**Search over the biaxial strain in the (10-10) plane for a target mean nearest-neighbour distance of AlN (wurtzite)**

The biaxial strain in the (10-10) plane at which the mean nearest-neighbour distance of AlN (wurtzite) reaches 1.9001 Å, within 0.0007 Å, is sought by calculations with MACE-MPA-0 in MACE. Calculations are available for -1, -0.5, 0, +0.5 and +1 % only.

The search is started at 0 %, which gives 1.9046 Å. So far the value is too high. -0.5 % is tried next, since stretching a crystal usually moves its atoms apart. It gives 1.8998 Å. This result lies within the tolerance, so no further runs are made.